# Volume per atom of Hf5CN4 (C2/m) as a function of strain along [010] under uniaxial stress

The strain along [010] under uniaxial stress at which the volume per atom of Hf5CN4 (C2/m) reaches 11.645 Å³, within 0.004 Å³, is sought by calculations with PBE in CP2K. The available settings are limited to -1.5, -1, -0.5 and 0 %.

A first run is made at 0 % and gives 11.702 Å³. Because stretching a crystal usually gives it more volume, and the value so far is too high, the search was moved to −0.5 %. A value of 11.673 Å³ was found.

A straight line through the last two runs reaches the target at about −0.98 %. The nearest available setting, −1 %, gives 11.644 Å³. The target of 11.645 Å³ is thereby met within the tolerance. No further runs are needed.